Screening crystals of space group P4/mmm by mean nearest-neighbour distance

Among 8 crystals of space group P4/mmm, which one has a mean nearest-neighbour distance of 3.007 Å, to within 0.040 Å? Each candidate is calculated in turn with vdW-DF-cx, using SIESTA. The table below lists the mean atomic mass of each candidate, which is already known.

| candidate | mean atomic mass (u) |
|---|---|
| Ni2Ru3 | 84 |
| GeSnTeSe | 99 |
| SnPbTe2 | 145 |
| TaVW2 | 150 |
| Ba3ZrSn2O9 | 59 |
| AlCuO2 | 31 |
| Ca2ScTaO6 | 40 |
| Li2SnPb | 85 |

Earlier results for crystals of space group P4/mmm show that those with a higher mean atomic mass mostly have a larger mean nearest-neighbour distance, and we use this to guide the choice. The search begins with AlCuO2, for which the result is 1.967 Å. To bring the value up, we pick a crystal with a higher mean atomic mass: SnPbTe2, at 145 u. This gives 3.220 Å. The result is above the target, so we move to a crystal with a lower mean atomic mass. We choose GeSnTeSe (99 u), which gives 3.001 Å. This is the crystal we were looking for, so the search stops here.